We look for a lattice parameter a of 5.299 Å, within 0.050 Å, among 9 crystals of space group R-3. Each candidate gets its own PBEsol+D3(BJ) calculation in SIESTA. Each candidate's mean atomic mass is already available. The table shows it:

```
candidate,mean atomic mass (u)
MgGeO3,28.99
ZnSiO3,28.29
CdGeO3,46.61
Al2O3,20.39
ZnSnO3,46.42
ZnCdC2O6,29.78
ZnGeO3,37.20
AlGaS3,38.58
GaInS3,56.14
```

We rely on a trend seen in crystals of space group R-3. There, the lattice parameter a is mostly larger when the mean atomic mass is higher. The trend applies only to crystals of space group R-3.

The first candidate is MgGeO3. Its lattice parameter a comes out at 4.986 Å.

The value falls short. A higher mean atomic mass should help, so ZnGeO3 (37.20 u) is next. It gives 5.002 Å.

Too low. Next comes ZnSnO3, whose mean atomic mass is higher at 46.42 u. Its result is 5.329 Å.

The result matches the target within the tolerance. The search ends with this crystal after three runs.